Calculations with PET-MAD-S 1.6 in UPET were run to find the biaxial strain in the (0001) plane that brings the volume per atom of MgZn4SeS4 (R3m) to 20.467 Å³, within 0.050 Å³. Runs are restricted to -1.2, 0, +1.2 and +2.4 %, and no intermediate settings can be computed.

The search begins at 0 %, which gives 20.814 Å³.

Because stretching a crystal usually gives it more volume, a value that is too high calls for a move toward -1.2 %. The run there gives 20.467 Å³. That is close enough to 20.467 Å³, so the search stops after two runs.